CoCu2Ag (C2/m): biaxial strain in the (001) plane required for a target density

At what biaxial strain in the (001) plane does the density of CoCu2Ag (C2/m) come to 9.053 g/cm³, within 0.009 g/cm³? This is settled by calculations with PBE in VASP. Calculations are available only at 0, +1, +2 and +3 %.

At 0 %, the first run yields 9.178 g/cm³. It is known that stretching a crystal usually lowers its density. As the current value is too high, the next run uses +1 % and gives 9.117 g/cm³. A linear estimate from the last two runs puts the target near +2.0 %. The closest setting available is +2 %, which gives 9.057 g/cm³. This is close enough to the target, and three runs suffice.